Among 9 crystals of space group Fm-3m, we look for a bulk modulus of 121.7 GPa, allowing 4.0 GPa. Candidates are calculated one after another with MACE-MPA-0 in MACE. From earlier calculations, the candidates have the following values of volume per atom.

```
candidate	volume per atom (Å³)
K2TaVO6	12.25
Ba2TaSnO6	15.38
LaYTi2O6	12.12
Cd2MoSiO6	11.15
TaAlPb2O6	12.54
Li3Zn	16.67
K2NbBiO6	14.40
Ga8PN7	10.69
ZrRuPb2O6	13.75
```

Earlier results for crystals of space group Fm-3m show that those with a larger volume per atom mostly have a lower bulk modulus, which guides our choice among them. The first candidate is Li3Zn, with a bulk modulus of 18.8 GPa. The result is below the target. Next is ZrRuPb2O6, with a smaller volume per atom of 13.75 Å³, giving 161.7 GPa. The last two results point, on a straight line, to a volume per atom of about 14.57 Å³. The nearest remaining crystal is K2NbBiO6, with 14.40 Å³, giving 122.1 GPa. This is the crystal we were after, which completes the search.